I looked for a crystal among 11 crystals that contain carbon whose mean nearest-neighbour distance is 2.03 Å to within 0.02 Å, computing one at a time with MACE-MPA-0 in MACE. The mean atomic mass is already known for each candidate:

| candidate | structure | mean atomic mass (u) |
|---|---|---|
| CrMo3C2N2 | P-3m1 | 49.0 |
| SiC | Imm2 | 20.0 |
| HfSi3C4 | P3m1 | 38.8 |
| Ti4GeC3 | P-43m | 37.5 |
| Sc6InSnC2 | Fm-3m | 52.7 |
| TaV3C4 | P-6m2 | 47.7 |
| Zr3TaC4 | Pm-3m | 62.8 |
| TaNb4VC2N4 | Cm | 57.0 |
| Hf3VCN3 | I4mm | 80.1 |
| ZrNb3Al2C2 | P3m1 | 56.0 |
| Al2TeC | I-42d | 48.4 |

For crystals that contain carbon, previous calculations show mean atomic mass and mean nearest-neighbour distance mostly rising together: a higher mean atomic mass, a larger mean nearest-neighbour distance. The choice follows from that.

First up: Hf3VCN3, giving 2.22 Å.

Too high. A lower mean atomic mass should help, so Zr3TaC4 (62.8 u) comes next and yields 2.33 Å.

That went against the rule of thumb: Zr3TaC4 is further from the target, so more than the mean atomic mass matters. Since the value is too high, the next candidate is HfSi3C4, whose mean atomic mass is lower (38.8 u). Result: 1.93 Å.

Joining the last two results by a straight line, the target falls at a mean atomic mass of about 44.8 u. Next is TaV3C4, at 47.7 u: 2.03 Å.

This crystal fits, so the search stops.